The task was to find, among 12 crystals of four elements, one whose bulk modulus was 145 GPa within 4 GPa. Candidates were calculated one at a time with PBE in VASP. Each candidate's mean nearest-neighbour distance, taken from earlier calculations, is given in the table.

| candidate | mean nearest-neighbour distance (Å) |
|---|---|
| Al4SbAs2P (P-42m) | 2.4732 |
| HfTl2As2S6 (P-3) | 2.4857 |
| ZrSi2SnO8 (Immm) | 1.8593 |
| KLiTa2O6 (Cmmm) | 2.1435 |
| LiSn2SbO6 (R3) | 2.0936 |
| Mg4HfSiO8 (C2/m) | 1.9134 |
| Hf2Sn2PI (P4mm) | 2.8801 |
| Al3BiSbP (P3m1) | 2.5524 |
| Mg2SiSnO6 (R3) | 1.8977 |
| BaGaAgF6 (P312) | 2.0755 |
| MgZn2TeS2 (Imm2) | 2.4530 |
| Li7AgAuN3 (R3m) | 2.0515 |

Among crystals of four elements, earlier results had shown that the bulk modulus was mostly lower where the mean nearest-neighbour distance was larger. We used this to pick candidates.

The bulk modulus of Al4SbAs2P, the first candidate, was 65 GPa. To bring the value up, we picked Li7AgAuN3, with a smaller mean nearest-neighbour distance of 2.0515 Å, and obtained 65 GPa. This was too low, so the next candidate had a smaller mean nearest-neighbour distance: ZrSi2SnO8, at 1.8593 Å. It gave 226 GPa. A straight line through the last two results put the target at a mean nearest-neighbour distance of about 1.9560 Å. Of those left, Mg4HfSiO8 came nearest, at 1.9134 Å, and gave 146 GPa. With this result the crystal was identified, and the search was complete.